## What strain along [100] under uniaxial stress gives Fe6Co6NiPt (P4mm) the volume per atom we are after

At what strain along [100] under uniaxial stress does the volume per atom of Fe6Co6NiPt (P4mm) reach 11.83 Å³, to within 0.01 Å³? Calculations with PBE in the unnamed code answer the question. The choice is limited, as the calculations can be carried out only at -1.5, 0, +1.5 and +3 %.

The opening run is made at 0 % and returns 11.80 Å³.

Because stretching a crystal usually gives it more volume, a value that is too low points towards +3 %. Running that setting yields 11.86 Å³.

A straight line through the last two runs reaches the target at about +1.5 %. The nearest available setting is +1.5 %, which gives 11.83 Å³.

That is within the tolerance, so the search stops here.